Among 10 crystals of two elements, a crystal with a band gap of 1.3 eV (tolerance 0.1 eV) is sought. Candidates are calculated one after the other with r2SCAN+D3(BJ) using VASP. All crystal structures had first been relaxed with r2SCAN before the values were calculated.

Known values of the mean atomic mass are given for all candidates in the following table.

```
candidate,structure,mean atomic mass (u)
CaF2,fluorite,26
Ag2Te,P2_1/c,114
SnO2,P6_3/mmc,50
SiPb7,P3m1,185
InSe,Pnnm,97
AlAs,zinc blende,51
Ga3Cu2,P-3m1,67
Sn3N4,P6_3/m,59
SnO2,rutile,50
LiBi,P4/mmm,108
```

For crystals of two elements, a smaller band gap has mostly been found together with a higher mean atomic mass in earlier results, and candidates are chosen on this basis.

Starting with LiBi, the result is 0.0 eV.

The value falls short of the target. Next, InSe is chosen for its lower mean atomic mass (97 u), and 1.2 eV is obtained.

The target, 1.3 eV, is met by this crystal, which is therefore the one sought.